The search covers 13 crystals of space group R-3m, looking for a shear modulus of 27.6 GPa with a tolerance of 6.0 GPa. Each candidate is calculated separately with PET-OMAD-S in UPET. Values of the mean nearest-neighbour distance, known from earlier calculations, are given for each candidate in the table below.

```json
[
  {"candidate": "RuWN2", "mean nearest-neighbour distance (Å)": 2.14},
  {"candidate": "Sc4GaN5", "mean nearest-neighbour distance (Å)": 2.20},
  {"candidate": "Ba2BrN", "mean nearest-neighbour distance (Å)": 2.94},
  {"candidate": "TiMo2B6", "mean nearest-neighbour distance (Å)": 1.95},
  {"candidate": "In2TeS", "mean nearest-neighbour distance (Å)": 2.89},
  {"candidate": "TiTa2B6", "mean nearest-neighbour distance (Å)": 1.97},
  {"candidate": "TiW4", "mean nearest-neighbour distance (Å)": 2.70},
  {"candidate": "Ge4SeS3", "mean nearest-neighbour distance (Å)": 2.69},
  {"candidate": "YInN2", "mean nearest-neighbour distance (Å)": 2.37},
  {"candidate": "Sr2BrN", "mean nearest-neighbour distance (Å)": 2.76},
  {"candidate": "CaPbS2", "mean nearest-neighbour distance (Å)": 2.86},
  {"candidate": "NaInO2", "mean nearest-neighbour distance (Å)": 2.27},
  {"candidate": "ZrHf2N2", "mean nearest-neighbour distance (Å)": 2.24}
]
```

The choice is guided by earlier results for crystals of space group R-3m: in these, a larger mean nearest-neighbour distance mostly comes with a lower shear modulus.

First, In2TeS is calculated, giving a shear modulus of 17.5 GPa. The next candidate, CaPbS2, has a smaller mean nearest-neighbour distance of 2.86 Å, chosen because the last result was too low. Its result is 33.0 GPa. This is the crystal sought, and the search ends.